### Uniaxial stress of AlSb (zinc blende) as a function of strain along [110] under uniaxial stress

At which strain along [110] under uniaxial stress does the uniaxial stress of AlSb (zinc blende) equal -2.5 GPa, within 0.2 GPa? PBE calculations in VASP are used to answer this. Runs are available at -3, -1.5, +1.5 and +3 % and at no intermediate or further settings.

The first run, at +1.5 %, gives 1.1 GPa. It is known that more stretching needs more tensile stress. With the current value too high, this points to -1.5 % as the next setting. The run gave -1.2 GPa. The straight line through the two most recent results crosses the target at about -3.2 %. At -3 %, the nearest setting available, the result is -2.4 GPa. This meets the target within the tolerance. The search stops here, with three runs made in total.